Objective: one of 8 crystals of space group R-3m that contain fluorine with a bulk modulus of 60.36 GPa, to within 2.00 GPa. Method: PBEsol in Quantum ESPRESSO, one candidate per run.

Previously calculated formation energies for all candidates are as follows.

| candidate | formation energy (eV/atom) |
|---|---|
| LiHF2 | -2.38 |
| NaHF2 | -2.29 |
| BaCdF4 | -2.96 |
| LaAgF4 | -2.99 |
| YOF | -3.96 |
| NaScF4 | -3.55 |
| Cs2ClF | -2.33 |
| NaInF4 | -2.61 |

Candidates are ordered using a trend found earlier for crystals of space group R-3m that contain fluorine, in which a higher formation energy mostly goes with a lower bulk modulus.

1. The first calculation, for NaScF4, yields 65.61 GPa.
2. This is above the target, so the next candidate has a higher formation energy: LaAgF4, with a formation energy of -2.99 eV/atom. It gives 61.39 GPa.

As this result lies within tolerance of the target value, this crystal is the one sought.